# Searching among sulfur-doped crystals for a target change in volume per atom

Using r2SCAN in the unnamed code, we calculate the change in volume per atom of 17 sulfur-doped crystals one at a time until one comes to −1.57 %, within 0.20 %. The following table collects the distance to the site's neighbours of the candidates, as found in earlier calculations.

```
candidate,crystal structure,defect,mean distance to neighbours (Å)
Al4Bi2O9,Pbam,"S-doped, cell of 30 atoms",2.31
Zr3C2N,P-31m,"S-doped, cell of 36 atoms",2.52
TaBiO4,P-1,"S-doped, cell of 24 atoms",2.45
BaTe,rock salt,"S-doped, cell of 32 atoms",3.37
LaCuO2,R-3m,"S-doped, cell of 32 atoms",2.00
BaCu2O2,I4_1/amd,"S-doped, cell of 30 atoms",2.10
In2SbAs,I-42d,"S-doped, cell of 32 atoms",2.68
BaTiO3,Amm2,"S-doped, cell of 40 atoms",2.33
GaBi,zinc blende,"S-doped, cell of 32 atoms",2.54
RbSn2AsBr2,P-6m2,"S-doped, cell of 24 atoms",3.24
CdGeAs2,I-42d,"S-doped, cell of 32 atoms",2.56
TiAl2O5,Cmcm,"S-doped, cell of 48 atoms",2.25
SrAl4O7,C2/c,"S-doped, cell of 24 atoms",2.26
Ga3AsP2,Cm,"S-doped, cell of 36 atoms",2.45
Zr2Hf2CN3,R3m,"S-doped, cell of 32 atoms",2.50
Ti2AlC,P6_3/mmc,"S-doped, cell of 32 atoms",2.27
LiTaO3,R3c,"S-doped, cell of 40 atoms",2.35
```

We choose with a rule drawn from earlier results for sulfur-doped crystals: a larger distance to the site's neighbours mostly means a smaller change in volume per atom.

Our first choice is S-doped Ti2AlC. Its change in volume per atom is 2.05 %. Too high. The next candidate, S-doped In2SbAs, has a larger distance to the site's neighbours (2.68 Å) and gives 0.42 %. A straight line through the last two results puts the target at a distance to the site's neighbours of about 3.18 Å. Of the candidates left, S-doped RbSn2AsBr2 comes nearest (3.24 Å), and it gives −1.01 %. The value exceeds the target, so we turn to a crystal with a larger distance to the site's neighbours. For S-doped BaTe, at 3.37 Å, the result is −1.58 %. This is the crystal we were looking for, and the search ends here.